## On the pressure required for a given mean nearest-neighbour distance of Si3GeO8 (Fmm2)

Calculations with PET-MAD-S 1.6, performed in UPET, are used to determine the pressure at which Si3GeO8 (Fmm2) attains a mean nearest-neighbour distance of 1.591 Å, to within 0.002 Å. The set of settings at which calculations were possible is limited to 0, 3, 6 and 12 GPa.

The search begins at 0 GPa, where the value obtained is 1.612 Å.

At this stage the result is too high. It is known that pressure usually brings the atoms closer together, and the search therefore moves to 6 GPa. This setting gives 1.592 Å. The target is thus reached within the tolerance, and the search ends here.